Pressure as a control parameter for the mean nearest-neighbour distance of Ru (hcp)

At which pressure does the mean nearest-neighbour distance of Ru (hcp) come to 2.659 Å, within 0.002 Å? This is determined from PBE calculations carried out in VASP. The available runs are restricted to 0, 4, 8 and 16 GPa, and no intermediate settings can be computed.

Starting at 16 GPa, the calculation returns 2.622 Å. The current value is too low. It is known that pressure usually brings the atoms closer together. The search therefore moves to 4 GPa, which yields 2.650 Å.

A straight line through the last two runs reaches the target at about 0.1 GPa. The nearest available setting, 0 GPa, gives 2.660 Å. This value meets the target of 2.659 Å within the tolerance, and no further run is needed.

A complete record of the runs described above, in the order in which they were made, is given in the following table.

```
pressure (GPa),mean nearest-neighbour distance (Å)
16,2.622
4,2.650
0,2.660
```